Picking one of the crystals that contain sulfur by its density

Task: which of 12 crystals that contain sulfur has a density of 8.2 g/cm³, within 0.2 g/cm³? We calculate the density with rev-vdW-DF2 in VASP, one candidate at a time.

Below is the mean atomic mass of each candidate. These values are already known.

| candidate | mean atomic mass (u) |
|---|---|
| Cd4SnTe4S (R3m) | 111 |
| LaCoSO2 (Pmm2) | 52 |
| TiMo3Te3S5 (P3m1) | 73 |
| Sn3SeS2 (C2/m) | 83 |
| Hf2Se3S (P3m1) | 104 |
| Ga4Te2SeS (Cm) | 81 |
| VCrSe2S2 (P3m1) | 54 |
| ReWS4 (P-6m2) | 83 |
| Sc2Ge2Se3S2 (P-3m1) | 60 |
| Bi2SO2 (R3m) | 96 |
| NbSn3S8 (Pm) | 59 |
| Pt2Te2SeS (P3m1) | 126 |

For crystals that contain sulfur, earlier results show that a higher mean atomic mass mostly goes with a higher density. We use this to pick the next candidate.

1. Candidate 1 is LaCoSO2. We get a density of 5.9 g/cm³.
2. The value is below the target. So the next crystal should have a higher mean atomic mass. ReWS4 has 83 u, and it gives 7.7 g/cm³.
3. We draw a straight line through the last two results. It points to a mean atomic mass of about 92 u. The closest remaining crystal is Bi2SO2 (96 u). Its result is 8.3 g/cm³.

So this crystal is the one we wanted. We stop.